### Searching among crystals of three elements for a given band gap

Among 12 crystals of three elements, which one has a band gap equal to 3.148 eV, to within 0.080 eV? We answer this by calculating the band gap of candidates in turn, using mTASK in VASP. Before these calculations were made, each structure was relaxed using HSE06. The table lists the candidates together with their mean atomic masses, which are already known.

| candidate | structure | mean atomic mass (u) |
|---|---|---|
| Ba3PbO4 | Amm2 | 85.4 |
| MgWO4 | P2/c | 45.4 |
| Zn2SiO4 | Cmmm | 31.8 |
| GaBN2 | P3m1 | 27.1 |
| ScB3N4 | P-43m | 16.7 |
| SnSiO4 | P321 | 35.1 |
| CuScO2 | R-3m | 35.1 |
| RbPbBr3 | cubic perovskite | 106.5 |
| KTaO3 | cubic perovskite | 53.6 |
| MgSnAs2 | I-42d | 73.2 |
| MnWO4 | P2/c | 50.5 |
| NaScO2 | R-3m | 25.0 |

We are guided by earlier results for crystals of three elements: within this group, a higher mean atomic mass mostly goes with a smaller band gap. The search opens with Ba3PbO4, which gives 3.608 eV. To bring the value down, we move to RbPbBr3, whose mean atomic mass of 106.5 u is higher. Its result is 3.136 eV. This crystal is therefore the one we wanted, found after two runs.